Screening bismuth-doped crystals for a set substitution energy

We have 11 bismuth-doped crystals and want one with a substitution energy of 4.4 eV, give or take 0.3 eV. Each candidate gets its own SevenNet-l3i5 calculation in SevenNet. Earlier calculations already give the distance to the site's neighbours of each candidate, listed below.

| candidate | crystal structure | defect | mean distance to neighbours (Å) |
|---|---|---|---|
| Hf3TeS5 | – | Bi-doped, sheet, cell of 36 atoms | 3.1097 |
| MoTeS | – | Bi-doped, sheet, cell of 36 atoms | 3.1087 |
| SrO | rock salt | Bi-doped, cell of 32 atoms | 2.6287 |
| CdHgTeSe | R3m | Bi-doped, cell of 28 atoms | 2.8920 |
| ZrHfGe2O8 | I-4 | Bi-doped, cell of 24 atoms | 2.1373 |
| Hf3SnO8 | Immm | Bi-doped, cell of 24 atoms | 2.2357 |
| CdCuGe | Ima2 | Bi-doped, cell of 24 atoms | 2.9340 |
| SiGe | P2_1/m | Bi-doped, −1.2% biaxial strain in the (001) plane, cell of 32 atoms | 2.6951 |
| ThRh2Si2 | I4/mmm | Bi-doped, cell of 25 atoms | 2.7589 |
| Sr3ZrTi2O9 | P-3m1 | Bi-doped, cell of 45 atoms | 2.2221 |
| Ag2Se | P2_12_12_1 | Bi-doped, cell of 24 atoms | 3.0185 |

For bismuth-doped crystals, earlier results link the two properties in opposite directions: where the distance to the site's neighbours is larger, the substitution energy is mostly lower. That pattern steers the search. Bi-doped CdHgTeSe goes first, with a substitution energy of 1.3 eV. The result falls short. The next candidate, Bi-doped SrO, has a smaller distance to the site's neighbours of 2.6287 Å and yields 4.2 eV. This crystal fits the target, and the search finishes after two runs.